To find which of 9 palladium-doped crystals reaches a substitution energy of 5.012 eV within 0.400 eV, the substitution energy is calculated for one candidate after another with r2SCAN in the unnamed code.

Candidates and their distance to the site's neighbours, from prior calculations:

| candidate | crystal structure | defect | mean distance to neighbours (Å) |
|---|---|---|---|
| KY2CuS4 | Cmcm | Pd-doped, cell of 32 atoms | 2.44 |
| Al4NiRu3 | Im-3m | Pd-doped, cell of 32 atoms | 2.61 |
| Ta2O5 | Cmmm | Pd-doped, cell of 28 atoms | 1.96 |
| AuSn | NiAs type | Pd-doped, cell of 32 atoms | 2.79 |
| LuInAu2 | Heusler | Pd-doped, cell of 32 atoms | 2.94 |
| Ni3Pt | Cu3Au type | Pd-doped, cell of 32 atoms | 2.62 |
| SiC | P6_3mc | Pd-doped, cell of 48 atoms | 2.07 |
| SrTiO3 | I4/mcm | Pd-doped, cell of 40 atoms | 1.98 |
| AgAu7 | Fm-3m | Pd-doped, cell of 32 atoms | 2.89 |

Among palladium-doped crystals, a larger distance to the site's neighbours mostly goes with a lower substitution energy, according to earlier results. The search uses this. The first candidate is Pd-doped Al4NiRu3, with a calculated substitution energy of -0.574 eV. This is too low, so the next candidate has a smaller distance to the site's neighbours: Pd-doped SiC, with 2.07 Å. It gives 5.176 eV. This crystal meets the criterion, so no further candidates are checked.